We now ask at which pressure the width of the top valence band of In2HgTe4 (I-4) reaches 1.32 eV, to within 0.02 eV, and we answer this with calculations using PBEsol in the unnamed plane-wave code. Here the choice is limited: a run can be performed at 0, 0.9, 2.1 and 4.5 GPa, and at no other setting.

The search opens with a run at 0.9 GPa, which gives 1.22 eV.

The value is below the target, but from one run alone we cannot tell in which direction to go. A second run at 4.5 GPa gives 1.49 eV.

A linear estimate from the last two runs places the target near 2.23 GPa. The nearest setting we can use is 2.1 GPa, and there the calculation gives 1.33 eV.

This meets the target of 1.32 eV within the tolerance, which brings the search to an end.